**Tuning the minimum direct gap of HfO2 (single layer) by biaxial strain in its plane**

HfO2 (single layer), minimum direct gap. Want 6.631 eV, within 0.009 eV. Will scan biaxial strain in its plane. HSEsol calculations in VASP 6.6.1. Geometry came from an earlier relaxation with PBE, not with the method used here. The available settings are -1.2, 0, +1.2 and +2.4 %. Nothing in between can be run.

Run 1, at +1.2 %, gives 6.653 eV. Value too high so far. Direction unknown, so tried 0 %. Got 6.688 eV. By a straight line through the last two points, the target lies at about +2.0 %. The run at +2.4 %, the closest setting available, gives 6.606 eV. The search ends here. The results for +1.2 % and +2.4 % bracket 6.631 eV, but both miss the tolerance. +1.2 % comes closest with 6.653 eV. A line through the two results hits 6.631 eV near +1.8 %.